The strain along [001] under uniaxial stress required for the band gap of Sb2S3 (Pnma) to reach 1.225 eV, within a tolerance of 0.002 eV, is located by a series of rev-vdW-DF2 runs in VASP 6.6.1. Runs could be performed at -1.5, -0.75, 0, +0.75 and +1.5 % only.

The search is started at 0 %, where 1.209 eV is obtained. A value below the target is obtained, so a second point is required to establish the trend. At -0.75 %, 1.178 eV results.

As the value moved away from the target, the search is turned around, and the next run at +0.75 % yields 1.222 eV. Since the target has not yet been reached, the setting is moved further in the same direction to +1.5 %, where 1.226 eV is obtained. With this value, the target of 1.225 eV is reached within the tolerance after four runs, and the search was stopped.